To find the crystal among 12 crystals that contain fluorine whose heat capacity at 300 K is 25.68 J/(K·mol of atoms), within 0.20 J/(K·mol of atoms), the candidates were calculated one by one with Quantum ESPRESSO 7.5 at the PBEsol level. The mean nearest-neighbour distance of each candidate is already known from earlier calculations and is listed in the table below.

```
candidate         structure  mean nearest-neighbour distance (Å)
InF3                   R-3c                                 2.07
NaHF2                  R-3m                                 1.44
SrZnAsF              P4/nmm                                 2.51
PbIF                 P4/nmm                                 2.80
KZnF3      cubic perovskite                                 2.19
BaIF                 P4/nmm                                 2.97
Cs2NaYF6              Fm-3m                                 2.39
Cs2HF                P4/mmm                                 3.02
RbKF2                P4/mmm                                 2.73
CsRbF2               P4/mmm                                 2.90
Na2HF                P4/mmm                                 2.34
HgPb3F8               Pm-3m                                 2.46
```

The choice of candidates was guided by earlier results for crystals that contain fluorine, which show that those with a larger mean nearest-neighbour distance mostly have a higher heat capacity at 300 K as well.

1. Starting with Cs2NaYF6, the heat capacity at 300 K comes out as 24.04 J/(K·mol of atoms).
2. This is too low, so the next candidate should have a larger mean nearest-neighbour distance: RbKF2, with a mean nearest-neighbour distance of 2.73 Å, which gives 25.20 J/(K·mol of atoms).
3. Drawing a straight line through the last two results, the target would be reached at a mean nearest-neighbour distance of about 2.87 Å, so the nearest remaining candidate, CsRbF2 (2.90 Å), was calculated next and gives 25.78 J/(K·mol of atoms).

This is close enough to the target of 25.68 J/(K·mol of atoms), so this crystal is the one that was sought, found after three runs.